SOGGA calculations in VASP, one candidate at a time, are used to find which of 8 crystals that contain yttrium reaches a volume per atom of 20.112 Å³ within 0.100 Å³. The mean atomic mass, already known, is listed for each candidate:

```
candidate	structure	mean atomic mass (u)
YTaO4	P2/c	56
YSc2InN4	P4/mmm	44
YN	rock salt	51
YVO4	I4_1/a	34
LaYV2O8	I-4	38
YAlO3	R-3c	33
Y2O3	R-3c	45
LaYO3	P-6m2	55
```

Earlier results for crystals that contain yttrium show that a higher mean atomic mass mostly goes with a larger volume per atom, which guides the choice.

For YSc2InN4, the first candidate, the volume per atom is 12.339 Å³.

To raise the result, the next candidate has a higher mean atomic mass: LaYO3 at 55 u, yielding 20.097 Å³.

This crystal meets the target of 20.112 Å³, ending the search after two runs.